Which strain along [001] under uniaxial stress gives BiSbO4 (Cmmm) a band gap of 0.71 eV, to within 0.01 eV? This is determined by calculations with PBE in VASP. No settings other than 0, +0.8, +1.6 and +2.4 % can be run.

Run 1, at +2.4 %: 0.66 eV. The value from the first run, taken at a range limit, is under the target. The search continues on the one open side with +1.6 %, which gives 0.71 eV. This is within the tolerance, and the search ends after two runs.